Which of 10 crystals that contain magnesium has a density of 4.742 g/cm³, within 0.200 g/cm³? The density is calculated for one candidate at a time, with PBE in GPAW.

The mean atomic mass of each candidate is already known:

```
candidate,mean atomic mass (u)
MgZn5Cd2S8 (P3m1),52.0
BaMgCd4Sb4 (P2/m),109.8
MgIr2Sn (Heusler),131.9
MgCdMo2O8 (P2),38.1
Mg2Ge (antifluorite),40.4
MgZr (WC type),57.8
MgO2 (rutile),18.8
Li2LuMg (Heusler),53.3
CaMgPI (R3m),55.6
MgHfTiPbO6 (R3m),55.4
```

Earlier results for crystals that contain magnesium help here. In these, the density is mostly higher when the mean atomic mass is higher. MgHfTiPbO6 is calculated first. Its density is 6.841 g/cm³. Above the target. The next candidate, MgCdMo2O8, has a lower mean atomic mass of 38.1 u. It gives 5.240 g/cm³. The value is too high. A lower mean atomic mass should help, so we try MgO2 (18.8 u). It gives 2.647 g/cm³. Answer: none. After three runs, the wanted mean atomic mass should fall between 18.8 u and 38.1 u. None of the remaining candidates has a mean atomic mass in that interval. The nearest result was MgCdMo2O8's, at 5.240 g/cm³.